A target effective hole mass among crystals that contain scandium

For a set of 8 crystals that contain scandium, the task is to find one with an effective hole mass of 0.768 mₑ, within 0.070 mₑ. Candidates are calculated one by one with GLLB-SC in GPAW. The calculations used crystal structures that had been relaxed beforehand with PBEsol. Earlier calculations provide the band gap of each candidate, as listed below.

| candidate | structure | band gap (eV) |
|---|---|---|
| YSc2GaN4 | Cm | 2.16 |
| ScAl2BiO6 | I-42m | 4.91 |
| YScGaInN4 | P2/m | 0.80 |
| YScGa2O6 | P2_1/c | 4.61 |
| ScAlN2 | P-4m2 | 4.42 |
| ScAuO2 | P6_3/mmc | 3.17 |
| ScTa2AlO8 | P2 | 6.28 |
| Sc3InN4 | Cmmm | 2.36 |

The choice was guided by earlier results for crystals that contain scandium, among which those with a larger band gap mostly also have a larger effective hole mass.

1. The first calculation, for Sc3InN4, gives 0.575 mₑ.
2. Because this is too low, we move to a larger band gap and calculate ScAuO2, whose band gap is 3.17 eV. This gives 0.747 mₑ.

This crystal meets the target within the tolerance, which ended the search after two runs.